**Searching among crystals that contain hafnium for a chosen minimum direct gap**

Suppose we need a crystal with a minimum direct gap of 3.510 eV, within 0.090 eV, from a set of 10 crystals that contain hafnium. Calculations with PBEsol in the unnamed plane-wave code are done for one candidate after another. We begin from the formation energy of each candidate, known from earlier calculations and shown in the table below.

| candidate | structure | formation energy (eV/atom) |
|---|---|---|
| Zr3HfO8 | R-3m | -3.4809 |
| HfSiGe2O8 | Cmm2 | -2.3405 |
| KLaHf2O6 | I-42m | -3.2931 |
| HfSiO4 | P2 | -3.0331 |
| HfSi4C5 | I-4 | -0.1347 |
| KScHf2O6 | Amm2 | -3.1371 |
| BaHf2PbO6 | Imm2 | -2.9962 |
| Ba2HfSe4 | I4/mmm | -1.7552 |
| ZrHfSi2O8 | C2/m | -2.9578 |
| HfSiN2O | Cc | -1.8810 |

For crystals that contain hafnium, a higher formation energy mostly goes with a smaller minimum direct gap, as earlier results show. We use this to choose among the candidates. Starting with HfSiO4, we obtain 4.668 eV. Since the result is too high, we move to HfSiGe2O8, whose formation energy of -2.3405 eV/atom is higher. Its result is 2.245 eV. A linear estimate from the last two results suggests a formation energy near -2.7021 eV/atom. The closest remaining candidate is ZrHfSi2O8, at -2.9578 eV/atom, which yields 2.614 eV. The value lies below the target, so the next candidate should have a lower formation energy. We choose BaHf2PbO6 (-2.9962 eV/atom) and obtain 3.855 eV. A search of this kind can end without a result, and this one did. The rule that steered the search, together with the values already obtained, places the wanted formation energy between -2.9962 eV/atom and -2.9578 eV/atom. None of the remaining candidates lies in that interval, and the closest result, 3.855 eV, belonged to BaHf2PbO6.